Which of 13 selenium-doped crystals has a substitution energy of 5.7 eV, within 0.2 eV? The substitution energy is calculated with r2SCAN in the unnamed plane-wave code, one candidate at a time. For each candidate, the distance to the site's neighbours is already available from earlier work. The table lists them.

<table>
<tr><th>candidate</th><th>crystal structure</th><th>defect</th><th>mean distance to neighbours (Å)</th></tr>
<tr><td>Sr3Si2Sb4</td><td>C2/c</td><td>Se-doped, cell of 36 atoms</td><td>2.409</td></tr>
<tr><td>YSc2InN4</td><td>I-4m2</td><td>Se-doped, cell of 32 atoms</td><td>2.547</td></tr>
<tr><td>Al3GaIn2N6</td><td>P3m1</td><td>Se-doped, cell of 36 atoms</td><td>2.477</td></tr>
<tr><td>ZnO</td><td>wurtzite</td><td>Se-doped, cell of 36 atoms</td><td>2.253</td></tr>
<tr><td>Sr3Ti2O7</td><td>I4/mmm</td><td>Se-doped, cell of 48 atoms</td><td>2.410</td></tr>
<tr><td>LaMo6S8</td><td>R-3</td><td>Se-doped, cell of 30 atoms</td><td>2.622</td></tr>
<tr><td>AlInAsP</td><td>Pmm2</td><td>Se-doped, cell of 32 atoms</td><td>2.649</td></tr>
<tr><td>InCuO2</td><td>R-3m</td><td>Se-doped, cell of 28 atoms</td><td>2.105</td></tr>
<tr><td>Ga4SnSb2Te</td><td>I-42m</td><td>Se-doped, cell of 32 atoms</td><td>2.622</td></tr>
<tr><td>ZnI2</td><td>–</td><td>Se-doped, sheet, cell of 36 atoms</td><td>2.409</td></tr>
<tr><td>MgAl2O4</td><td>Cmcm</td><td>Se-doped, cell of 70 atoms</td><td>2.265</td></tr>
<tr><td>ScVO4</td><td>I4_1/amd</td><td>Se-doped, cell of 36 atoms</td><td>2.186</td></tr>
<tr><td>Ge3N4</td><td>P6_3/m</td><td>Se-doped, cell of 42 atoms</td><td>1.986</td></tr>
</table>

For selenium-doped crystals, earlier results suggest that distance to the site's neighbours and substitution energy move in opposite directions: a larger distance to the site's neighbours usually means a lower substitution energy. This is how the candidates are chosen. Candidate 1 is Se-doped InCuO2. The calculation gives 3.3 eV. Since the value lies below the target, we take Se-doped Ge3N4, whose distance to the site's neighbours is smaller at 1.986 Å. Its result is 5.7 eV. The result is within the tolerance. This is the crystal we were searching for.